I wanted to find the uniaxial strain along z at which Be (hcp) has a shortest interatomic distance of 2.181 Å (tolerance 0.003 Å), so I ran the unnamed code with PBEsol at several settings. Any run I do has to be at one of -3, -2, -1.5, -1, -0.5, 0, +0.5, +1, +1.5, +2, +2.5 and +3 %, as no other settings are possible.

The first calculation was at +1.5 %. It came out at 2.226 Å. The value so far was too high. Since stretching a crystal usually moves its atoms apart, I knew which side to go to, and the next run at 0 % gave 2.205 Å. Following a straight line through the last two results, I expected the target near -1.71 %. So I tried -1.5 %, the nearest setting, and got 2.183 Å. This meets the target of 2.181 Å within the tolerance, and I ended the search after three runs.